Using SIESTA 5.4.2 with vdW-DF-C09, we screen 12 crystals of three elements one by one for a density of 13.3 g/cm³ within 0.2 g/cm³.

The mean atomic mass, already known, is listed for each candidate:

| candidate | structure | mean atomic mass (u) |
|---|---|---|
| Al3PN2 | P3m1 | 23.3 |
| Cd2SO | P4/mmm | 68.2 |
| GaInN2 | P3m1 | 53.1 |
| HfWSi | Ima2 | 130.1 |
| Ca3SbAs | Pm-3m | 63.4 |
| TiGe2O6 | C2/c | 32.1 |
| HfTi3N4 | Cmmm | 47.3 |
| AlBO3 | R-3c | 17.2 |
| Ga2InP3 | R3 | 57.9 |
| Cd4Se3S | P4/mmm | 89.8 |
| Sb2Te2Se | R3m | 115.5 |
| SrPbCl4 | P4/nmm | 72.8 |

Earlier results show that crystals of three elements with a higher mean atomic mass mostly have a higher density. The selection follows this trend. The first candidate, HfTi3N4, gives 7.9 g/cm³. The result falls short of the target. Next is Sb2Te2Se, with a higher mean atomic mass of 115.5 u, which yields 6.3 g/cm³. The step to Sb2Te2Se went the wrong way, showing that the mean atomic mass is not all that counts. We continue. To raise the result, the next candidate has a higher mean atomic mass: HfWSi at 130.1 u, yielding 13.4 g/cm³. This crystal is the one sought, and the search ends.